The search covers 11 films with (11-20) faces and stops at one whose ionisation energy is 5.857 eV, within 0.050 eV. Calculations use PBEsol in GPAW, one candidate per run.

Earlier calculations provide the band gap for the candidates as follows.

| candidate | crystal structure | film | band gap (eV) |
|---|---|---|---|
| AlP(11-20) | wurtzite | 11.6 Å | 1.726 |
| YHSe(11-20) | P-6m2 | 9.5 Å | 1.617 |
| Si2GeC(11-20) | P6_3mc | 8.6 Å | 0.161 |
| ZnSiN2(11-20) | P3m1 | 6.1 Å | 1.350 |
| Al2AsP(11-20) | P3m1 | 3.9 Å | 2.042 |
| MgZn3O4(11-20) | P3m1 | 8.1 Å | 1.653 |
| NaBiTe2(11-20) | R3m | 7.9 Å | 0.958 |
| InBAs2(11-20) | R3m | 7.6 Å | 0.451 |
| HgSnN2(11-20) | P3m1 | 5.3 Å | 0.280 |
| ScBN2(11-20) | P3m1 | 6.1 Å | 1.223 |
| Al2O3(11-20) | R-3c | 4.8 Å | 3.005 |

Earlier results for films with (11-20) faces show that those with a larger band gap mostly have a higher ionisation energy. The search uses this to choose the next candidate. For YHSe(11-20), the first candidate, the result is 4.750 eV. Too low. The next candidate, Al2O3(11-20), has a larger band gap of 3.005 eV and gives 6.735 eV. Too high. The next candidate, Al2AsP(11-20), has a smaller band gap of 2.042 eV and gives 5.861 eV. This crystal meets the target of 5.857 eV, found after three runs.